Progress on adjusting pressure to bring the lattice parameter b of In2Ag9Au (Cmmm) to a target value

The question for In2Ag9Au (Cmmm) is at which pressure its lattice parameter b reaches 17.5385 Å, within 0.0300 Å. We answer it with r2SCAN calculations in VASP 6.6.1. The calculations can be done at 0, 3, 6 and 12 GPa and at no other settings.

A first run at 0 GPa yields 17.6913 Å. Our current value was too high. Physics helps here: pressure usually shortens the lattice parameters. That fixes the side of the next setting, 3 GPa, and the run there gave 17.5204 Å. With 17.5204 Å at 3 GPa, the target is reached, and the search is complete after two runs.